The question addressed here is at which pressure the lattice parameter a of AlB2N3 (Fmm2) reaches 6.1718 Å, within 0.0200 Å, and it is answered by LDA calculations in the unnamed code. Calculations are available only at 0, 1, 2 and 3 GPa, so the answer can be given only in terms of these settings.

The first run, at 2 GPa, gives 5.9153 Å. It is established that pressure usually shortens the lattice parameters. As the value found up to this point is too low, the search continued at 0 GPa, where the calculation gave 6.1669 Å. This falls within the tolerance around the target of 6.1718 Å, so the search closes after two runs.